Search among 10 films that contain cadmium for one with an ionisation energy of 4.809 eV, with a tolerance of 0.040 eV. The ionisation energy of each candidate is calculated in turn, with PBEsol in VASP.

The table below collects the band gap of each candidate, known from previous calculations.

```json
[
  {"candidate": "CdPb4Te4S(11-20)", "crystal structure": "R3m", "film": "4.4 Å", "band gap (eV)": 1.23},
  {"candidate": "HgCdSe2(11-20)", "crystal structure": "P3m1", "film": "6.5 Å", "band gap (eV)": 1.38},
  {"candidate": "MgCdTe2(11-20)", "crystal structure": "P3m1", "film": "6.9 Å", "band gap (eV)": 2.18},
  {"candidate": "ZnCd2Te2Se(11-20)", "crystal structure": "P3m1", "film": "4.4 Å", "band gap (eV)": 2.01},
  {"candidate": "MgCdTeS(11-20)", "crystal structure": "P3m1", "film": "6.5 Å", "band gap (eV)": 2.03},
  {"candidate": "Cd5Te4Se(010)", "crystal structure": "R3m", "film": "9.1 Å", "band gap (eV)": 1.38},
  {"candidate": "CdSnTeSe(11-20)", "crystal structure": "R3m", "film": "8.5 Å", "band gap (eV)": 0.62},
  {"candidate": "Cd2Pb3Te4Se(11-20)", "crystal structure": "R-3m", "film": "4.4 Å", "band gap (eV)": 1.11},
  {"candidate": "CdSe(110)", "crystal structure": "zinc blende", "film": "6.5 Å", "band gap (eV)": 1.46},
  {"candidate": "Mg2ZnCdS4(11-20)", "crystal structure": "R-3m", "film": "3.7 Å", "band gap (eV)": 2.74}
]
```

Among films that contain cadmium, a larger band gap has mostly gone with a higher ionisation energy in earlier results, so the choice is made with that in mind.

The search starts with Mg2ZnCdS4(11-20), whose ionisation energy comes out at 6.364 eV. Too high. Next is Cd2Pb3Te4Se(11-20), which has a smaller band gap (1.11 eV), giving 4.984 eV. With the value too high, CdSnTeSe(11-20) comes next for its smaller band gap of 0.62 eV, and it gives 4.517 eV. All three runs are done, and the search stops without a crystal that meets the target of 4.809 eV. By the rule we followed and the values in hand, the band gap should lie between 0.62 eV and 1.11 eV. Among the candidates not yet tried, none lies there. Best so far: Cd2Pb3Te4Se(11-20), with 4.984 eV.